## The share of K replaced by Rb at which KCl (rock salt) reaches a given Poisson's ratio

This part of the data set asks at which share of K replaced by Rb the Poisson's ratio of KCl (rock salt) reaches 0.2799, within 0.0006. The answer comes from calculations with PBEsol in VASP 6.6.1. The data set contains runs for 0, 25, 50, 75 and 100 %, and for no other settings.

The first setting tried is 25 %, and the result is 0.2766. The value is below the target, and a single run does not show the direction to take. A second run at 75 % gives 0.2821. A straight line through the last two runs reaches the target at about 55 %. The nearest available setting is 50 %, which gives 0.2795. The result is within the tolerance, so the search stops here.